**Finding a set volume per atom among crystals that contain antimony**

This entry searches 13 crystals that contain antimony for one with a volume per atom of 28.4 Å³, within 0.6 Å³. Candidates are calculated one by one with PET-OMat-S in UPET 0.3.1. Candidates and their known mean atomic mass:

```
candidate,mean atomic mass (u)
AlGaIn3Sb5 (Cm),105
TiGa2InSb4 (Pmm2),99
LiAgSnSbAs (Pmm2),86
SrZrZn4Sb4 (P2/m),93
AlInB6Sb4P4 (Cm),51
SrZn2Sb2 (P-3m1),92
AlIn2Sb2As (F222),96
AlGa3Sb2P6 (P1),55
GaIn5Sb6 (Pm),115
LuNiSb (half-Heusler),118
Sb3O7F (Cmmm),45
Sc2AlSb3 (P-6m2),80
SrMg2Sb2 (P-3m1),76
```

For crystals that contain antimony, mean atomic mass and volume per atom mostly rise together: a higher mean atomic mass, a larger volume per atom. This guides which candidate comes next.

First candidate: TiGa2InSb4, with 32.2 Å³. The result is above the target. LiAgSnSbAs has a lower mean atomic mass (86 u) and is tried next. It gives 26.1 Å³. The last two results, joined by a straight line, point to a mean atomic mass of about 91 u. SrZn2Sb2, at 92 u, is the closest left. It gives 28.0 Å³. This crystal meets the target. Done.